**Matching a wanted longitudinal speed of sound among crystals of three elements**

We look for a crystal among 12 crystals of three elements with a longitudinal speed of sound of 9.0 km/s, to within 0.1 km/s. Each run covers one candidate, with SevenNet-l3i5 in SevenNet.

The mean atomic mass is available for all candidates:

| candidate | mean atomic mass (u) |
|---|---|
| ScTaO4 (Pmn2_1) | 48.3 |
| ZrZnO3 (R3c) | 40.9 |
| V6NiGe (Pm-3) | 54.6 |
| InNi2Bi (Pmn2_1) | 110.3 |
| TaSbO5 (Amm2) | 54.7 |
| CoCu5Sn6 (R-3) | 90.7 |
| Si4Ge5Sn (Cm) | 59.4 |
| Sc2AlN3 (P-3m1) | 26.5 |
| BaRuBi2 (I4/mmm) | 164.1 |
| ScInO3 (P3m1) | 41.6 |
| Li2VSe2 (P-4m2) | 44.6 |
| Y4Sb2S3 (P-6m2) | 77.3 |

Earlier results show that for crystals of three elements the mean atomic mass and the longitudinal speed of sound mostly move in opposite directions: a higher mean atomic mass, a lower longitudinal speed of sound. The choice follows this rule.

We start with Y4Sb2S3. Its longitudinal speed of sound comes out as 4.1 km/s.

Since the value is too low, we pick Sc2AlN3, whose mean atomic mass is lower at 26.5 u. The result is 9.0 km/s.

The target of 9.0 km/s is met, and the search ends with this crystal.